Which of 13 crystals of four elements has an effective electron mass of 0.343 mₑ, within 0.010 mₑ? This was determined by calculating the effective electron mass of one candidate at a time in CP2K with PBE+D3. All structures were relaxed with PBE before these calculations were carried out.

Earlier calculations provide band gap for all candidates, as summarised below.

| candidate | band gap (eV) |
|---|---|
| Li2Ag2BrCl3 (Pmm2) | 2.0 |
| SrCaSn2O6 (I-42m) | 1.7 |
| Li2MgSi2O6 (R-3) | 3.6 |
| Na2Ag2BrCl3 (Pmm2) | 2.1 |
| AlGa4In3N8 (Pm) | 0.6 |
| Cs6ZnCdBr10 (I-42m) | 3.3 |
| ZnHgSnTe3 (P3m1) | 0.4 |
| SrSn2PbO6 (I-42m) | 1.2 |
| Al6GaAs6N (Imm2) | 1.0 |
| AlGa4In3P8 (Pm) | 1.0 |
| Al3Ga2InN6 (Cm) | 2.0 |
| Bi3SbTe5Se (Cm) | 0.5 |
| SiGeSn2O8 (P3) | 2.6 |

Earlier results for crystals of four elements indicate that those with a larger band gap mostly have a larger effective electron mass, and the choice was guided by this.

Al3Ga2InN6 was calculated first and gives 0.227 mₑ. Too low a value is obtained, so the search moves to a larger band gap. Cs6ZnCdBr10, at 3.3 eV, gives 0.462 mₑ. Taking the last two results as a straight line, the target corresponds to a band gap of roughly 2.6 eV. SiGeSn2O8 (2.6 eV) is the nearest remaining candidate, and 0.511 mₑ is obtained for it. Contrary to the rule of thumb, SiGeSn2O8 moved the result away from the target. Band gap alone does not decide the outcome, and the search goes on. As the result is above the target, Na2Ag2BrCl3 was chosen next for its smaller band gap (2.1 eV). This gives 0.336 mₑ. The search therefore stops here, since this is the crystal that was sought.